We look for a minimum direct gap of 0.6 eV, within 0.1 eV, among 8 crystals that contain titanium. One crystal is calculated at a time. The method is r2SCAN+SOC, and the program is the unnamed code. The structures used here come from an earlier relaxation with r2SCAN. Each candidate has a known mean atomic mass. These values are listed here.

<table>
<tr><th>candidate</th><th>mean atomic mass (u)</th></tr>
<tr><td>TiWO5 (Pmn2_1)</td><td>45</td></tr>
<tr><td>SrTiO3 (P6_3/mmc)</td><td>37</td></tr>
<tr><td>Sr3Ti2O7 (I4/mmm)</td><td>39</td></tr>
<tr><td>La2Ti2O7 (Cmc2_1)</td><td>44</td></tr>
<tr><td>HfTiO4 (P-4m2)</td><td>48</td></tr>
<tr><td>HfTiSe4 (P-4m2)</td><td>90</td></tr>
<tr><td>BaTiAg2S4 (I222)</td><td>66</td></tr>
<tr><td>HfTiS4 (P-4m2)</td><td>59</td></tr>
</table>

For crystals that contain titanium, earlier data link mean atomic mass and minimum direct gap in opposite directions. A higher mean atomic mass mostly comes with a smaller minimum direct gap. The search follows this link.

The search starts with HfTiO4. The result is 2.8 eV. The value is too high. The next crystal, HfTiSe4, has a higher mean atomic mass of 90 u. The result is 0.3 eV. This lies below the target. Next is BaTiAg2S4, whose mean atomic mass is lower, at 66 u. Its result is 0.6 eV. The result is within the tolerance of the target. This crystal is the answer, found after three runs.